**Search for a target density among crystals that contain germanium**

The aim is to find which of 9 crystals that contain germanium has a density of 5.6 g/cm³, within 0.3 g/cm³. The density is calculated for one candidate at a time with MACE-MPA-0 in MACE. The following table gives the known mean atomic mass of every candidate.

| candidate | structure | mean atomic mass (u) |
|---|---|---|
| MoSiGe | Cmmm | 65.6 |
| VWSi3Ge | Amm2 | 65.3 |
| TiSiGe | F222 | 49.5 |
| Ge2SnTe3 | C2/m | 107.8 |
| CdNi2Au2Ge | P-6m2 | 116.1 |
| Pt2SiGe | P2_1/m | 122.7 |
| MgGe2SnO7 | C2 | 36.4 |
| CaMgGe4O10 | P1 | 32.2 |
| BaTiGe | P4/nmm | 85.9 |

For crystals that contain germanium, earlier results indicate that the density is mostly higher when the mean atomic mass is higher. This rule guided the next choice.

For the first candidate, CaMgGe4O10, the result is 4.7 g/cm³. The value is below the target, and MgGe2SnO7, with a higher mean atomic mass of 36.4 u, is tried next. It gives 4.8 g/cm³. Too low a value calls for a higher mean atomic mass. The next candidate, TiSiGe with 49.5 u, gives 5.5 g/cm³. This crystal is therefore the one that was looked for.